The task was to find which of 13 crystals of three elements had a degree of spin polarisation near the Fermi level of 24 %, within 3 %. The degree of spin polarisation near the Fermi level was calculated with r2SCAN in VASP for one candidate at a time. The table below lists the mean nearest-neighbour distance of each candidate, taken from earlier calculations.

```
candidate         structure  mean nearest-neighbour distance (Å)
LaNi4Au               P-6m2                               2.5571
Mn2Pd5Pt             P4/mmm                               2.7616
Cr3NiAs4              P-3m1                               2.5211
MnInCo2             Heusler                               2.6006
Mn4Al5Ni             P4/mmm                               2.5889
Zn4CuO5               I-4m2                               1.9676
Co6NiIr               P-6m2                               2.4695
Al2CoRh              P4/mmm                               2.4962
BaFeO3     cubic perovskite                               2.1336
TaAlCo6               P-6m2                               2.4832
NiBiO3                 Imma                               2.0399
Y3CrO6                P-62m                               2.0541
FeCo3Ni                 R3m                               2.4800
```

Since earlier results for crystals of three elements mostly paired a larger mean nearest-neighbour distance with a lower degree of spin polarisation near the Fermi level, this was used to decide which candidate to try.

I started with TaAlCo6, which gave 70 %. Since the result was above the target, I moved to a larger mean nearest-neighbour distance and took Mn2Pd5Pt (2.7616 Å). This gave 23 %. The result was within the tolerance, so this crystal was the one looked for.